This experiment searches 11 crystals that contain germanium for a band gap of 1.5 eV, with a tolerance of 0.1 eV. The band gap of each candidate is obtained separately with PBE in VASP 6.6.1.

Below is the known mean atomic mass of every candidate.

```
candidate	structure	mean atomic mass (u)
Co5Ru3Si2Ge2	Pmm2	66.6
ZnGeO3	C2/m	37.2
Hf3Ge3N8	Cc	61.8
Mg4GeSnO8	P3m1	29.8
TaGe	I4_1md	126.8
TaNbGe2	R-3m	104.8
GeSnC14	Amm2	22.5
ZrTiGeO6	P3m1	34.2
SiGeSn2O8	Pm	38.8
W5Si9Ge	Fmm2	83.0
ZrGeS3O	Amm2	46.0
```

Among crystals that contain germanium, earlier calculations indicate that a higher mean atomic mass usually goes with a smaller band gap, and the search is guided accordingly. ZnGeO3 is calculated first, giving a band gap of 1.3 eV. The result falls short of the target. The next candidate therefore has a lower mean atomic mass: ZrTiGeO6 (34.2 u), which gives 1.6 eV. This crystal is therefore the one sought, and no further candidates are examined.